# Tuning the density of Al4Sb2AsP (Pmm2) by pressure

The target is a density of 3.974 g/cm³ for Al4Sb2AsP (Pmm2), with a tolerance of 0.020 g/cm³. We vary the pressure and compute each setting with PET-MAD-S 1.6 in UPET. The setup permits runs at 0, 2, 4 and 8 GPa. No intermediate or further settings enter the calculation.

We begin with a run at 2 GPa. It gives 3.854 g/cm³.

So far the value is too low. We know that pressure raises the density. The next run therefore uses 4 GPa and returns 3.962 g/cm³. This is close enough to the target of 3.974 g/cm³, and the protocol ends after two runs.